Finding the share of C replaced by Ge that gives SiC (wurtzite) a chosen lattice parameter a

At which share of C replaced by Ge does the lattice parameter a of SiC (wurtzite) come to 3.7789 Å? The tolerance is 0.0400 Å. To answer this, I ran PBEsol calculations in GPAW. The set of possible settings is 0, 33.3, 66.7, 83.3 and 100 %, and no others can be run.

I started at 0 %. This gives 3.0813 Å. The first result, taken at the outermost setting, was under the target. The search can only move one way from there, so 66.7 % followed, giving 3.6199 Å. Following a straight line through the last two points, the target lies near 86 %. The next run is therefore at 83.3 %. It gives 3.7624 Å. With 3.7624 Å, the run at 83.3 % is close enough to 3.7789 Å. This took three runs.